We look for the pressure at which Mg2Cd4Se3S3 (P3m1) has a mean nearest-neighbour distance of 2.45 Å, within 0.01 Å, and run r2SCAN calculations in VASP 6.6.1 to find it. We can run the calculations only at 0, 2, 4, 6 and 8 GPa.

Our first run uses 2 GPa and returns 2.52 Å. With the value too high, we turn to 6 GPa, because pressure usually brings the atoms closer together. This run gives 2.47 Å. The linear estimate from the last two runs points to about 7.6 GPa, so we run the nearest setting, 8 GPa, and get 2.45 Å. That is close enough to the target of 2.45 Å, and the search ends.